Finding the share of Ga replaced by Al that gives GaInAsP (P3m1) the mean nearest-neighbour distance we want

At what share of Ga replaced by Al does the mean nearest-neighbour distance of GaInAsP (P3m1) reach 2.5092 Å, to within 0.0005 Å? In this example we answer that question with PBE calculations in the unnamed code. Runs are possible at 0, 33.3, 66.7 and 100 %, and at no other settings in between or beyond these.

Starting at 100 %, we obtain 2.4998 Å.

Our first run sat at one end of the range of settings, and the value it gave was too low. The only way forward is towards the other end, so we try 33.3 % next and obtain 2.5032 Å.

We are getting closer, but not yet there. Going further, to 0 %, gives 2.5095 Å.

This is near enough to 2.5092 Å, so we stop after three runs.